Which of 16 crystals that contain phosphorus has a band gap of 1.002 eV, within 0.050 eV? To answer this, candidates are calculated one after another with PBE+D3(BJ) in Quantum ESPRESSO. All structures used here had first been relaxed with PBE. The following table gives the known mean atomic mass of each candidate.

```json
[
  {"candidate": "Al3In3Sb2AsP3", "structure": "Pmm2", "mean atomic mass (u)": 69.73},
  {"candidate": "AlB5P6", "structure": "Cm", "mean atomic mass (u)": 22.24},
  {"candidate": "GaAlP2", "structure": "P-4m2", "mean atomic mass (u)": 39.66},
  {"candidate": "In4Sb3P", "structure": "P-43m", "mean atomic mass (u)": 106.94},
  {"candidate": "K4CdP2", "structure": "R-3m", "mean atomic mass (u)": 47.25},
  {"candidate": "AlInSbP", "structure": "Pmm2", "mean atomic mass (u)": 73.63},
  {"candidate": "GaInP2", "structure": "P3m1", "mean atomic mass (u)": 61.62},
  {"candidate": "Bi4PBrO4", "structure": "C2/m", "mean atomic mass (u)": 101.08},
  {"candidate": "InP", "structure": "zinc blende", "mean atomic mass (u)": 72.90},
  {"candidate": "Al3Ga2As3P2", "structure": "R3m", "mean atomic mass (u)": 50.71},
  {"candidate": "Al4Sb2AsP", "structure": "Pm", "mean atomic mass (u)": 57.17},
  {"candidate": "K2AgP", "structure": "Cmcm", "mean atomic mass (u)": 54.26},
  {"candidate": "Ga2AsP", "structure": "P2_1/m", "mean atomic mass (u)": 61.34},
  {"candidate": "Bi4PIO4", "structure": "C2/m", "mean atomic mass (u)": 105.78},
  {"candidate": "Al3In3SbAs2P3", "structure": "Pm", "mean atomic mass (u)": 65.83},
  {"candidate": "Hg2PbP2", "structure": "P-4m2", "mean atomic mass (u)": 134.07}
]
```

The next candidate was chosen using a trend from earlier results for crystals that contain phosphorus: a higher mean atomic mass mostly goes with a smaller band gap.

We start with InP, which gives a band gap of 0.439 eV.

Too low, so a crystal with a lower mean atomic mass is tried: GaAlP2, at 39.66 u, which gives 1.630 eV.

A straight line through the last two results puts the target at a mean atomic mass of about 57.19 u. Of the remaining candidates, Al4Sb2AsP comes nearest (57.17 u), and it gives 0.715 eV.

From a straight line through the last two results, the target should lie at a mean atomic mass of about 51.68 u. Al3Ga2As3P2, at 50.71 u, is the nearest of those left and gives 1.023 eV.

The search stopped here, since this crystal gives the required value within the tolerance.